To identify the share of W replaced by Au giving a volume per atom of 17.155 Å³ (tolerance 0.090 Å³) for W (bcc), we performed PBE calculations in the unnamed plane-wave code at several settings. Runs are available at 0, 37.5, 62.5, 87.5 and 100 % and at no other settings.

We began at 37.5 %, which yields 16.661 Å³.
As the result lies below the target and one point alone does not show which way to proceed, we tried 0 % next, obtaining 16.133 Å³.
The last two values, joined by a straight line, point to about 73 %. Since 62.5 % is the closest available setting, it was used next and gives 17.181 Å³.
This lies within the tolerance, and the search ends here.

For completeness, the calculations are collected in the following table in chronological order.

| share replaced (%) | volume per atom (Å³) |
|---|---|
| 37.5 | 16.661 |
| 0 | 16.133 |
| 62.5 | 17.181 |